A search was made for the strain along [001] under uniaxial stress at which the density of ZrHfO4 (I4_1/a) equals 7.99 g/cm³ to within 0.01 g/cm³, using SevenNet-l3i5 as implemented in SevenNet 0.13.0. Only the settings 0, +0.5, +1 and +1.5 % can be examined, as the runs are restricted to these values.

The search begins at 0 %, where the value is 8.02 g/cm³.

It is known that stretching a crystal usually lowers its density. As the result so far was too high, the search continued with +1 %, yielding 7.96 g/cm³.

According to a linear estimate from the last two runs, the target lies near +0.50 %. At +0.5 %, the nearest setting available, the calculation yields 7.99 g/cm³.

That result falls within the tolerance, which brought the search to an end.